**On the pressure required for a given density of SnO2 (rutile)**

For SnO2 (rutile), the pressure is sought at which the density comes to 7.319 g/cm³, within 0.020 g/cm³. Each run is a calculation with PBEsol in VASP 6.6.1. The set of settings at which calculations were possible is limited to 0, 5, 10 and 15 GPa.

A first run is made at 0 GPa, giving 6.830 g/cm³. The search has so far produced a value that is too low. As pressure raises the density, the next run is made at 5 GPa, which returns 7.003 g/cm³. A straight line through the last two results reaches the target at about 14.1 GPa. The nearest available setting is 15 GPa, which gives 7.307 g/cm³. The target is thus reached within the tolerance, and the search ends here.